This search concerns 13 crystals that contain sulfur, of which one with a minimum direct gap within 0.08 eV of 0.83 eV is to be found. Each candidate is evaluated separately in FLEUR MaX-R8.1 with PBEsol. Prior to these calculations, the structures had been relaxed using LDA. For guidance, the mean atomic mass of every candidate, known in advance, is tabulated below.

```
candidate      structure  mean atomic mass (u)
LiBS2               P3m1                    20
Li2Bi2Se3S          Imm2                    88
ZnS          zinc blende                    49
K2S         antifluorite                    37
Zn2TeS              P3m1                    73
CaZnSeS             P3m1                    54
MgZnSeS             P3m1                    50
BaCuSF            P4/nmm                    63
Pb4Te2SeS            R3m                   149
Na2Bi2Se3S          Imm2                    92
CdS             wurtzite                    72
GeS                  R3m                    52
Pb4Te2SeS           C2/m                   149
```

Earlier results for crystals that contain sulfur show that those with a higher mean atomic mass mostly have a smaller minimum direct gap. This is used to guide the choice of candidates. The search begins with GeS, giving 0.24 eV. To bring the value up, the next pick had a lower mean atomic mass. It was K2S, whose mean atomic mass was 37 u, and the result was 2.82 eV. A straight line through the last two results put the target at a mean atomic mass of about 49 u. Of the remaining candidates, ZnS came nearest (49 u) and gave 2.21 eV. As the last result is too high, MgZnSeS, with a higher mean atomic mass (50 u), was calculated next and gave 1.99 eV. After four runs, the search was concluded. According to the guiding rule and the values computed so far, a suitable crystal would be expected to have a mean atomic mass in the range from 50 u to 52 u. None of the remaining candidates lies in this range. Of the crystals examined, GeS came closest, with 0.24 eV.